**Search over strain along [010] under uniaxial stress for a chosen density of W2MoSi5Ge (Cm)**

The aim was to find the strain along [010] under uniaxial stress at which the density of W2MoSi5Ge (Cm) reached 9.00 g/cm³, within 0.01 g/cm³. Calculations with SevenNet-l3i5 in SevenNet 0.13.0 were used. Runs were possible only at -3, -2, -1 and 0 %.

The search started at 0 %, which gave 8.92 g/cm³. The last value came out too low. As stretching a crystal usually lowers its density, the appropriate side was clear, and -1 % produced 8.96 g/cm³. A straight line through the two latest runs gave about -2.0 % for the target, so the next run was at -2 %, the closest available. It gave 9.00 g/cm³. The tolerance was met at this point, and the search for 9.00 g/cm³ was complete.